Selection by volume per atom among crystals that contain hydrogen

This entry records a search among 12 crystals that contain hydrogen for one with a volume per atom of 13.270 Å³, to within 0.800 Å³. Candidates are calculated one after another using r2SCAN in GPAW. The mean atomic mass of each candidate, known beforehand, is given in the table below.

```
candidate,structure,mean atomic mass (u)
CsRbH2,P4/mmm,55.1
Na2ZnHgH6,Fm-3m,31.8
AgHF2,R-3m,36.7
MgH2,Pbcn,8.8
BaH2,fluorite,46.4
MgCdB4H16,Cmm2,8.9
GaH3,Fd-3m,18.2
AlGa3H12,R-3m,15.5
HgHF,half-Heusler,73.5
CsH,CsCl type,67.0
H4BrN,P-43m,16.3
MgH2,Pnma,8.8
```

Earlier results for crystals that contain hydrogen show that those with a higher mean atomic mass mostly have a larger volume per atom. This trend guides the choice of candidates here. For Na2ZnHgH6, the first candidate, the calculation gave 11.034 Å³. Too low. Following the rule of thumb, BaH2 was chosen next for its higher mean atomic mass of 46.4 u, and it gave 21.222 Å³. Drawing a straight line through the previous two results pointed to a mean atomic mass of about 35.0 u. Among those left, AgHF2 (36.7 u) was closest. Its result was 13.989 Å³. The result matches the target of 13.270 Å³, so this is the crystal that was looked for. The search took three runs.